Which of the crystals of space group Amm2 that contain tin has the band gap I want?

Here the task is to find, among 9 crystals of space group Amm2 that contain tin, a crystal whose band gap is 0.90 eV, with a tolerance of 0.20 eV. Each candidate is calculated separately with HSE06, running VASP 6.6.1. For the structures I relied on a prior relaxation with PBEsol, a separate method from the one behind these numbers.

What I have to start with is the mean atomic mass of each candidate, listed below.

```
candidate      mean atomic mass (u)
Cu4Hg2GeSnS8                   68.9
Si14GeSn                       36.5
Li8GeSnO8                      20.8
Sn6SeS5                        79.3
HfTiSn2O6                      56.0
Cs2SnPbBr5Cl                  102.7
Cu4Hg2GeSnTe8                 116.7
CdCu4HgSn2Te8                 114.1
BaZr2SnO6                      53.4
```

Earlier results for crystals of space group Amm2 that contain tin show that those with a higher mean atomic mass mostly have a smaller band gap. I use this to guide my choice.

My first choice is Sn6SeS5, with a result of 0.35 eV.

Since the value lies below the target, I choose a crystal with a lower mean atomic mass. This is Cu4Hg2GeSnS8 (68.9 u), which gives 0.93 eV.

This is close enough to the target of 0.90 eV, so I stop here with this crystal after two runs.